The aim was a density of 5.84 g/cm³ for Ti2CrCN2 (P-3m1), within 0.01 g/cm³, by adjusting the biaxial strain in the (11-20) plane. All runs were PBEsol calculations in VASP. I should mention that I'm limited to -2.25, -1.5, -0.75 and 0 %, and runs at any other setting aren't possible.

Starting at 0 %, I obtained 5.65 g/cm³. So far the value had come out too low. As stretching a crystal usually lowers its density, the sensible next step was -0.75 %, and that run gave 5.71 g/cm³. Going by a straight line through the two most recent runs, the target should lie near -2.38 %. I used the nearest available setting, -2.25 %, which gave 5.83 g/cm³. That falls within the tolerance, so no further runs were needed.